# Screening crystals of three elements for a set value of elastic constant C11

The goal is a crystal with an elastic constant C11 of 97.41 GPa, within 20.00 GPa, from among 9 crystals of three elements. Each candidate is computed separately using PET-MAD-S 1.6 in UPET. The table lists the volume per atom of each candidate, taken from earlier calculations.

| candidate | volume per atom (Å³) |
|---|---|
| AlInO3 (P6_3/mmc) | 10.866 |
| SiGe3Pb2 (P3m1) | 28.413 |
| ZrHfN2 (P4mm) | 11.897 |
| Ti4C3N (Pm-3m) | 10.050 |
| La3TlC (Pm-3m) | 28.186 |
| ScGaP2 (R-3m) | 17.982 |
| Al2AsP (P3m1) | 21.734 |
| BaIn2P2 (P6_3/mmc) | 28.094 |
| Ti4MoC5 (R-3m) | 10.232 |

Previous results for crystals of three elements relate the two properties. Those with a larger volume per atom mostly have a lower elastic constant C11, and this directs the choice. For the first candidate, ZrHfN2, the calculated elastic constant C11 is 385.06 GPa. To bring the value down, a candidate with a larger volume per atom is taken: BaIn2P2, at 28.094 Å³. The result is 92.00 GPa. This crystal fulfils the condition. The search ends after two runs.